Which of 14 crystals that contain cadmium has a density of 4.26 g/cm³, within 0.06 g/cm³? Candidates are calculated one at a time with PET-MAD-S 1.6+D3(BJ) in UPET 0.3.1. Below, each candidate with its mean atomic mass, which is known beforehand.

| candidate | structure | mean atomic mass (u) |
|---|---|---|
| Mg2Zn2CdTe5 | Imm2 | 92.98 |
| BeCdSeS | R3m | 58.11 |
| CdHgTeSe | Pmm2 | 129.89 |
| ZnCdBrCl3 | P3m1 | 60.67 |
| Mg2Cd2HgS5 | R3m | 63.43 |
| In2CdSe4 | Aem2 | 93.99 |
| CaCd2As2 | P-3m1 | 82.95 |
| CsCdBr3 | P6_3/mmc | 97.01 |
| ZnCdH2F2 | Cmmm | 36.30 |
| Cd4TeSeS2 | Pm | 90.04 |
| Cs2MgCdBr6 | P-3m1 | 88.20 |
| Cd3Pb2SeS4 | Imm2 | 95.88 |
| ZnCd2Te3 | P3m1 | 112.17 |
| CdAg2GeTe4 | Fmm2 | 113.90 |

Within crystals that contain cadmium, earlier results mostly pair a higher mean atomic mass with a higher density. The selection follows this.

Starting with ZnCd2Te3, the result is 5.77 g/cm³. With the value too high, ZnCdBrCl3 comes next for its lower mean atomic mass of 60.67 u, and it gives 4.25 g/cm³. This is the crystal we were looking for, so the search stops here.